At which strain along [001] under uniaxial stress does the transverse strain of CoCu2Ag (Pmm2) come to -0.476 %, within 0.050 %? This question is answered here with AM05 calculations in VASP. Only the settings -1.6, -0.8, +0.8 and +1.6 % were available for the runs.

I started with a run at +0.8 %, which gives -0.242 %.

Physics gives a clear hint here: a crystal that is stretched in one direction usually shrinks across it. With the value too high, the next setting to try was +1.6 %, and it produced -0.477 %.

This meets the target of -0.476 % within the tolerance, which brought the search to an end.